One candidate at a time, the density of states near the Fermi level of 8 crystals of space group I4/mcm is calculated with PBEsol in GPAW 26.7.0 until one comes to 1.078 states/eV per atom, within 0.020 states/eV per atom. Before these calculations, all structures were relaxed with r2SCAN. For all candidates, the mean atomic mass is known beforehand:

| candidate | mean atomic mass (u) |
|---|---|
| V2Co | 53.6 |
| InAgSe2 | 95.2 |
| Zr2Ni | 80.4 |
| Ta2Co | 140.3 |
| RuSn2 | 112.8 |
| CoMo2 | 83.6 |
| Hf2Co | 138.6 |
| Ta2Ni | 140.2 |

Among crystals of space group I4/mcm, a higher mean atomic mass mostly goes with a lower density of states near the Fermi level, according to earlier results. The search uses this.

For InAgSe2, the first candidate, the density of states near the Fermi level comes out as 0.029 states/eV per atom. Since the value is below the target, a candidate with a lower mean atomic mass follows: V2Co, at 53.6 u. Result: 1.146 states/eV per atom. The result exceeds the target. Next is a crystal with a higher mean atomic mass, Zr2Ni (80.4 u), which gives 1.065 states/eV per atom. The target value 1.078 states/eV per atom is met by this crystal, and the search stops.